Using Quantum ESPRESSO with PBEsol, we search for the strain along [11-20] under uniaxial stress at which the maximum zone-centre phonon frequency without LO shift of Li2ZrN2 (P-3m1) equals 624 cm⁻¹ to within 1 cm⁻¹. Calculations can be run only at the settings -1, 0, +1 and +2 %.

We start with 0 % and obtain 628 cm⁻¹. We are too high so far, but one point alone does not show the direction. A run at +2 % gives 620 cm⁻¹. A straight line through the last two runs reaches the target at about +1.0 %. The nearest setting available is +1 %, which gives 624 cm⁻¹. The result is within the tolerance of the target value, so no further runs are needed. In total the search took three runs.